Target: a minimum direct gap of 1.137 eV for Ge2SeS (Pmn2_1), within 0.008 eV. Calculations with rev-vdW-DF2 in VASP 6.6.1 search over biaxial strain in the (010) plane. Runs can be made at -1.2, 0, +1.2 and +2.4 % and at no other settings.

A first calculation at 0 % yields 1.071 eV. That is too low, and one run does not show which way to go. A second run at -1.2 % gives 0.918 eV. Wrong direction. The next run, at +1.2 % on the other side, gives 1.117 eV. The last step went the right way but not far enough. At +2.4 %, further on, the result is 1.136 eV. This is within tolerance of the target, 1.137 eV, and the search ends after four runs.

All runs, in the order made:

| strain (%) | minimum direct gap (eV) |
|---|---|
| 0 | 1.071 |
| -1.2 | 0.918 |
| 1.2 | 1.117 |
| 2.4 | 1.136 |